**Strain along [010] under uniaxial stress as a route to a target density in CoWSi (Amm2)**

Task: find the strain along [010] under uniaxial stress that gives CoWSi (Amm2) a density of 12.07 g/cm³, within 0.01 g/cm³. The answer comes from PBE calculations done in VASP 6.6.1. Runs can only be done at -1.6, -0.8, 0, +0.8 and +1.6 %.

A first run at 0 % gives 12.13 g/cm³.
The current result is too high, and stretching a crystal usually lowers its density. The search therefore continues with +1.6 %, which gives 12.02 g/cm³.
By a linear estimate from the last two runs, the target lies at about +0.87 %. The next run uses the nearest setting, +0.8 %, and gives 12.07 g/cm³.
That meets the target within the tolerance, so the search finishes with three runs.

The table below lists every run described above, in the order in which it was made.

```
strain (%)  density (g/cm³)
0                     12.13
1.6                   12.02
0.8                   12.07
```